For NbRuW2O8 (Cmmm), the pressure is changed until the change in volume per atom comes to −3.382 %, within 0.200 %. Method: PET-MAD-S 1.6. Program: UPET 0.3.1. Runs are available only at 3, 6, 9 and 12 GPa.

The first run is at 6 GPa. It gives −2.278 %. That is too high. One run does not show which way to go. A second run is made at 12 GPa. It gives −4.256 %. A linear estimate from the last two runs puts the target at about 9.3 GPa. The next run is at 9 GPa, the nearest setting. Result: −3.302 %. That is close enough to −3.382 %. Search done after three runs.

All runs are listed below in the order in which they were made.

| pressure (GPa) | change in volume (%) |
|---|---|
| 6 | −2.278 |
| 12 | −4.256 |
| 9 | −3.302 |